The biaxial strain in the (0001) plane at which the phonon-limited electron mobility at 300 K of NaInO2 (R-3m) reaches 177.3 cm²/(V s), within 0.4 cm²/(V s), was determined by calculations with PBEsol in Quantum ESPRESSO. The mobility also draws on other calculations: HSE06 bands from VASP, and GGA electron–phonon couplings from Quantum ESPRESSO. Runs can only be carried out at the following settings: 0, +1.2, +2.4 and +3.6 %.

First, a run at 0 % was made, giving 186.3 cm²/(V s). Since the first run already used an extreme setting and its value came out too high, the search could only continue in one direction. The next run was made at +2.4 %, which gave 177.9 cm²/(V s). This moved toward the target but not far enough, and the next run was made further on, at +3.6 %. It gave 176.1 cm²/(V s). The target of 177.3 cm²/(V s) could not be met within the tolerance. It falls between the results for +2.4 % and +3.6 %, two neighbouring settings, and of these +2.4 % is closer, with 177.9 cm²/(V s). Interpolating linearly between the two results places the target at about +2.8 %.